We seek the biaxial strain in the (110) plane for which the calculated mean nearest-neighbour distance of Si3N4 (I-43d) equals 1.7166 Å within 0.0020 Å. All runs use PBEsol in Quantum ESPRESSO. Calculations are available only at the following settings: -4.5, -3, -1.5 and 0 %.

At 0 %, the starting point, the result is 1.7479 Å. Result so far: too high. Physical basis for the next step: stretching a crystal usually moves its atoms apart. Next setting: −1.5 %, giving 1.7323 Å. From a linear estimate based on the last two runs, the target should be reached at roughly −3.0 %. The nearest available setting is −3 %, so the next run is made there. It gives 1.7177 Å. Since this value is within the tolerance, no further run is needed. In total, the search took three runs.